Which biaxial strain in the (10-10) plane brings the minimum direct gap of AlGa2N3 (P3m1) to 2.08 eV? We accept anything within 0.02 eV. To find out, we run PBEsol in VASP 6.6.1. Nothing between the listed points is computed. The available settings are -1.6, -0.8, 0, +0.8 and +1.6 %.

Start with 0 %. The value comes out at 2.34 eV. The result is too high. We need a second point to see the trend. At +0.8 % we get 2.21 eV. Use the last two points for a linear estimate. That gives about +1.60 %. The available setting nearest to it is +1.6 %, with 2.07 eV. This is close enough to 2.08 eV. We are done, after three runs.